We wish to know the strain along [001] under uniaxial stress at which the transverse strain of Fe6PdPt (P4/mmm) comes to -0.8 %, give or take 0.1 %. Calculations with PET-OMat-S, carried out in UPET 0.3.1, will settle the question. Runs are available at -1.5, -0.75, +0.75 and +1.5 % only, so the answer must be sought among these settings.

The first run, at -1.5 %, gives 0.5 %. It is known that a crystal that is stretched in one direction usually shrinks across it. With the present result too high, that points us towards -0.75 %, and the calculation there gives 0.2 %.

A linear estimate from the last two runs puts the target at roughly +1.75 %. The nearest setting we can use is +1.5 %, and there the result is -0.8 %. That result is close enough to the target of -0.8 %, and the search ends after three runs.